A surface energy of 0.334 J/m², to within 0.010 J/m², is sought among 11 films with (010) faces that contain sulfur. Each candidate in turn is calculated with PET-MAD-S 1.6 in UPET 0.3.1.

For each candidate, the mean nearest-neighbour distance is already known from previous calculations and is tabulated below.

```
candidate	crystal structure	film	mean nearest-neighbour distance (Å)
CdBiS2Br(010)	C2/m	4.0 Å	2.581
Zn3Te2S(010)	Cm	18.9 Å	2.446
Cd3TeSeS(010)	Imm2	11.1 Å	2.602
AlGaS3(010)	Cc	9.6 Å	2.226
ZnCd2SeS2(010)	Imm2	6.1 Å	2.400
Cs2HfS3(010)	P2_1/m	3.9 Å	2.735
TiVS2(010)	Pmc2_1	17.4 Å	2.349
Ag2GeS3(010)	Cmc2_1	3.5 Å	2.253
Sn2TeS3(010)	Imm2	8.0 Å	2.572
Hg3SeS2(010)	Cm	19.0 Å	2.553
Ge2SnTe2S(010)	Cm	8.4 Å	2.605
```

The choice is guided by earlier results for films with (010) faces that contain sulfur: within that group, those with a larger mean nearest-neighbour distance mostly show a lower surface energy. The first calculation, for Ge2SnTe2S(010), yields 0.278 J/m². Too low, so the search moves to a smaller mean nearest-neighbour distance. CdBiS2Br(010), at 2.581 Å, yields 0.242 J/m². The value for CdBiS2Br(010) departs from the target, contrary to expectation from its mean nearest-neighbour distance. Other factors play a part, and the search proceeds. Since the result falls short of the target, Hg3SeS2(010) is chosen next for its smaller mean nearest-neighbour distance of 2.553 Å. Its value is 0.204 J/m². With Hg3SeS2(010) the result moves the wrong way, so the mean nearest-neighbour distance is only a rough guide. The search continues from here. Since the result falls short of the target, Zn3Te2S(010) is chosen next for its smaller mean nearest-neighbour distance of 2.446 Å. Its value is 0.331 J/m². This crystal matches the target within the tolerance and is the one sought.